At which share of Nb replaced by V does the mean nearest-neighbour distance of TaNb3P4 (Cm) attain 2.44 Å, within a tolerance of 0.01 Å? This question is addressed by SevenNet-l3i5 calculations in SevenNet. The available runs are restricted to settings of 0, 33.3, 66.7 and 100 %.

The search starts at 100 % and returns 2.42 Å. A result that is too low at the outermost setting leaves only one direction open. The subsequent run therefore used 33.3 %, for which the value was 2.47 Å. A linear estimate from the last two runs gives about 73 %. The nearest setting that can be used is 66.7 %, yielding 2.45 Å. This falls within the tolerance, and the search is accordingly concluded.

The table below lists each of the runs discussed, in the order of execution.

| share replaced (%) | mean nearest-neighbour distance (Å) |
|---|---|
| 100 | 2.42 |
| 33.3 | 2.47 |
| 66.7 | 2.45 |